Using PBEsol in VASP 6.6.1, I searched for the share of S replaced by Se at which the density of Cu2ZnSnS4 (I-4) equals 5.3 g/cm³, within a tolerance of 0.1 g/cm³. The calculations can only be carried out at 0, 25, 50, 75 and 100 %, so the answer is limited to these settings.

The starting point was 0 %, where the result was 4.7 g/cm³. 25 % was tried next, because the first run, made at the end of the range of settings, gave a value that was too low and left candidates on one side only. It gave 5.0 g/cm³.

A linear estimate from the last two runs places the target at about 50 %. I ran the nearest available setting, 50 %, and obtained 5.3 g/cm³. With this result the target is met within the tolerance, after three runs.